# Na2Be2O3 (P2_1/c): finding the thickness of a film with (001) faces that gives the wanted mean nearest-neighbour distance

This page records a search for the thickness of a film with (001) faces that brings the mean nearest-neighbour distance of Na2Be2O3 (P2_1/c) to 1.7682 Å (tolerance 0.0006 Å), using r2SCAN+D3(BJ) in the unnamed plane-wave code. Runs are possible at 4.9, 7.4, 9.8 and 12.3 Å and at no other settings.

Starting at 12.3 Å, I get 1.7741 Å.

The next run uses 7.4 Å and gives 1.7682 Å. I chose it because the first run, made at the extreme setting, gave a result that was too high, so only settings on one side were left.

This lies within the tolerance, which ends the search after two runs.